For TiN (rock salt), the task is to tune the pressure until the mean nearest-neighbour distance is 2.116 Å, within 0.001 Å. Each setting is calculated with PBE in Quantum ESPRESSO. The available settings are 0, 3, 6, 9 and 12 GPa, and any answer must come from this list.

The search begins at 0 GPa, with a result of 2.124 Å.

Our current value was too high. Physics helps here: pressure usually brings the atoms closer together. That fixes the side of the next setting, 3 GPa, and the run there gave 2.116 Å. That meets the target of 2.116 Å within the tolerance, which ends the search after two runs.